Which of the crystals of space group Cmmm has the formation energy I want?

The aim is a crystal with a formation energy of −2.6236 eV/atom, within 0.1000 eV/atom, chosen from 14 crystals of space group Cmmm. Candidates are calculated one by one with PBEsol in Quantum ESPRESSO 7.5. I already know the mean atomic mass of all candidates. Here it is:

\begin{tabular}{lr}
\hline
candidate & mean atomic mass (u) \\
\hline
LaNi2Pd3 & 95.93 \\
Al4NiPt2Ru & 82.23 \\
TaCo2Mo & 98.69 \\
HfTiSe4 & 90.37 \\
TiNbSe4 & 76.11 \\
TaAsO4 & 53.31 \\
NbCo2Mo & 76.68 \\
Nb2W2CN3 & 75.94 \\
BaSrHf2O6 & 67.79 \\
HfTi2Si3 & 59.75 \\
Al8CuIr2Ru & 63.74 \\
YScAl2N4 & 30.48 \\
BaO2 & 56.44 \\
TiNbV2O8 & 30.89 \\
\hline
\end{tabular}

Earlier results for crystals of space group Cmmm show that those with a higher mean atomic mass mostly have a higher formation energy. I use this to guide my choice.

For LaNi2Pd3, the first candidate, I find −0.4313 eV/atom. Too high, then. I move to TaAsO4, whose mean atomic mass is lower at 53.31 u, and get −2.0157 eV/atom. A linear estimate from the last two runs gives a mean atomic mass of about 36.96 u. The closest candidate still available is TiNbV2O8, at 30.89 u, and it comes out at −2.6780 eV/atom. TiNbV2O8 meets the target of −2.6236 eV/atom with −2.6780 eV/atom, after three runs.